Task: find the biaxial strain in the (0001) plane that brings the strain normal to the plane of SiGe2Sn (P3m1) to -0.53 % (tolerance 0.10 %). Method: GFN1-xTB, program: tblite. The calculations are restricted to the settings -1.6, -0.8, +0.8 and +1.6 %.

Starting at -0.8 % gives 0.56 %. The current result is too high. It is known that a crystal that is stretched in a plane usually gets thinner across it. The search therefore moves to +1.6 %, which yields -1.03 %. From the last two runs, a straight line puts the target near +0.85 %. Taking the closest setting, +0.8 %, gives -0.53 %. The result lies within the tolerance, and the search stops here, after three runs.

All runs are summarised below, in the order of execution.

| strain (%) | normal strain (%) |
|---|---|
| -0.8 | 0.56 |
| 1.6 | -1.03 |
| 0.8 | -0.53 |